The question is which of 10 crystals that contain rubidium has a minimum direct gap of 3.7 eV, within 0.3 eV. The minimum direct gap is calculated with r2SCAN in GPAW 26.7.0, one candidate at a time.

Earlier calculations give the following formation energies for the candidates:

\begin{tabular}{lrr}
\hline
candidate & structure & formation energy (eV/atom) \\
\hline
Rb2PtSi2 & P-3m1 & -0.0915 \\
RbNaF2 & P4/mmm & -2.7338 \\
CsRbGe2Br6 & Pm & -1.3332 \\
RbNaH2 & P4/mmm & -0.1631 \\
CsRbZrF6 & P-3m1 & -3.6898 \\
Rb2NaScF6 & Fm-3m & -3.5871 \\
Rb2KScF6 & I4/m & -3.5646 \\
Rb2TeCl6 & Fm-3m & -1.4905 \\
RbClO3 & R3m & -0.7740 \\
RbSb2 & C2/m & -0.4200 \\
\hline
\end{tabular}

For crystals that contain rubidium, previous results suggest that the formation energy and the minimum direct gap tend to move in opposite directions. So a candidate with a higher formation energy is likely to have a smaller minimum direct gap.

The calculation for RbNaF2, the first candidate, gives 5.7 eV. That is too high, so the next candidate should have a higher formation energy: CsRbGe2Br6, with -1.3332 eV/atom. It gives 3.7 eV. So this crystal is the one, found after two runs.